My question here is which of 8 films with (100) faces reaches an electron affinity of 2.10 eV, with a tolerance of 0.08 eV. I answered it by calculating candidates one after another with r2SCAN+D4 in VASP 6.6.1. Before these calculations, I relaxed the structures with a different method, PBE. From earlier calculations, the band gap of each candidate is already known. I list these values in the following table.

```
candidate        crystal structure                    film  band gap (eV)
MgO(100)                  P4_2/mnm                   8.3 Å           3.69
Cd2HgTe3(100)                I-4m2                   4.7 Å           1.75
CaMgH4(100)                 P2_1/m                  11.5 Å           3.06
Li2SO4(100)                 P2_1/c                   8.1 Å           6.60
Zn4HgTeSe4(100)               Imm2                   4.2 Å           1.99
Al5SbAsP3(100)                   –  8 Å, Sb at the surface           1.52
LaCuSO(100)                 P4/nmm                   8.0 Å           1.88
Al5As2P3(100)                    –  8 Å, As at the surface           1.67
```

Among films with (100) faces, a larger band gap has mostly gone together with a smaller electron affinity in earlier results, and I let this guide my choice.

A first calculation, for Al5SbAsP3(100), gives 4.17 eV.

This is too high, so I turned to a crystal with a larger band gap: MgO(100), whose band gap is 3.69 eV. It gives 2.07 eV.

With this, I have found the crystal sought. The search took two runs.